Using rVV10 in the unnamed code, the ionisation energy was computed candidate by candidate to find, among 10 sheets that contain tungsten, one at 4.818 eV within 0.100 eV. The band gap of each candidate, known from earlier calculations, is listed below.

```json
[
  {"candidate": "WTe2", "form": "2 layers", "band gap (eV)": 1.0},
  {"candidate": "WMoTe4", "form": "single layer", "band gap (eV)": 1.0},
  {"candidate": "HfW2O8", "form": "2 layers", "band gap (eV)": 3.7},
  {"candidate": "WMoTe2S2", "form": "single layer", "band gap (eV)": 1.1},
  {"candidate": "WMoTe3S", "form": "2 layers", "band gap (eV)": 1.0},
  {"candidate": "ZnWO4", "form": "3 layers", "band gap (eV)": 3.1},
  {"candidate": "Ag2WSe4", "form": "2 layers", "band gap (eV)": 1.0},
  {"candidate": "WMoSe4", "form": "single layer", "band gap (eV)": 1.4},
  {"candidate": "WSe2", "form": "4 layers", "band gap (eV)": 1.0},
  {"candidate": "W2MoS6", "form": "single layer", "band gap (eV)": 1.7}
]
```

Among sheets that contain tungsten, a larger band gap had mostly gone with a higher ionisation energy in earlier results, and this was used to select the next candidate.

The search started with W2MoS6 and obtained 5.938 eV.

As the result was too high, WTe2 followed, with a smaller band gap of 1.0 eV. It gave 4.787 eV.

This value fell within the tolerance, so the crystal was accepted and the search was concluded.